Selecting by maximum gap near the Fermi level from a set of tantalum-doped crystals

Among 14 tantalum-doped crystals, one with a maximum gap near the Fermi level of 3.05 eV, within 0.10 eV, is to be found. Candidates are calculated one by one with PBE in Quantum ESPRESSO.

We start from known values. The change in volume per atom of each candidate has been calculated before, and the table shows the results.

```
candidate,crystal structure,defect,change in volume (%)
W3MoO12,Pmm2,"Ta-doped, cell of 32 atoms",0.9
ZrSiO4,I4_1/a,"Ta-doped, cell of 24 atoms",-1.3
WO3,Im-3,"Ta-doped, cell of 32 atoms",1.2
BaTiO3,R3m,"Ta-doped, cell of 35 atoms",-1.4
SnPb2O4,P4_2/mbc,"Ta-doped, cell of 28 atoms",0.4
Ba3SrNb2O9,P-3m1,"Ta-doped, cell of 30 atoms",-0.2
WMoO6,P4/nmm,"Ta-doped, cell of 32 atoms",0.6
Hf3TiO8,P-43m,"Ta-doped, cell of 48 atoms",0.5
Ba2ZrTiO6,Fm-3m,"Ta-doped, cell of 40 atoms",1.2
SrZrO3,cubic perovskite,"Ta-doped, cell of 40 atoms",-1.0
NbBiO4,P2/c,"Ta-doped, cell of 24 atoms",0.4
Zr3HfO8,Amm2,"Ta-doped, cell of 24 atoms",-0.7
GeSn3O8,Immm,"Ta-doped, cell of 24 atoms",1.1
HfTiGe2O8,Cmmm,"Ta-doped, cell of 24 atoms",3.2
```

Among tantalum-doped crystals, a larger change in volume per atom mostly goes with a smaller maximum gap near the Fermi level, according to earlier results. This helps us choose the next candidate. A calculation for Ta-doped ZrSiO4 comes first and yields 3.42 eV. This is too high, so we turn to a crystal with a larger change in volume per atom: Ta-doped Zr3HfO8, with -0.7 %. It gives 3.86 eV. The result for Ta-doped Zr3HfO8 moved away from the target, against the rule of thumb. So the change in volume per atom is not all that counts, and we continue. Since the value is too high, we look for a larger change in volume per atom. Ta-doped SnPb2O4, at 0.4 %, gives 1.93 eV. From a straight line through the last two results we estimate a change in volume per atom of -0.2 %. The nearest candidate left is Ta-doped Ba3SrNb2O9, with -0.2 %, giving 3.04 eV. This is the crystal we were looking for, so the search ends after four runs.